Finding the biaxial strain in its plane that gives GeBiSbTe4 (single layer) a chosen film height

I wanted to know at which biaxial strain in its plane the film height of GeBiSbTe4 (single layer) reaches 10.806 Å, within 0.030 Å. I answered this with calculations using PET-OMAD-S in UPET 0.3.1. I can only run the calculation at the following settings: -2, -1, 0, +1 and +2 %.

The first run, at 0 %, gives 10.946 Å. Too high, but from one run alone I could not tell which way to move. A second run at +2 % gives 10.679 Å. The linear estimate from the last two runs is about +1.0 %. I used +1 %, the nearest setting available, and it gives 10.814 Å. I stopped here: +1 % gives 10.814 Å, which meets the target.